# Target volume per atom for InAlSb2 (P3m1): search over strain along [11-20] under uniaxial stress

For InAlSb2 (P3m1), the strain along [11-20] under uniaxial stress is varied until the volume per atom comes to 31.08 Å³ within 0.02 Å³. Runs use CP2K with LDA. Each run must use one of the following settings: -1, 0, +1 and +2 %.

The first run, at 0 %, gives 30.94 Å³. So far the value is too low. Given that stretching a crystal usually gives it more volume, +2 % is run next and produces 31.23 Å³. The last two runs give a linear estimate of about +1.0 %, so the next run is at +1 %, the nearest available setting. It gives 31.09 Å³. This is within the tolerance, so the search ends.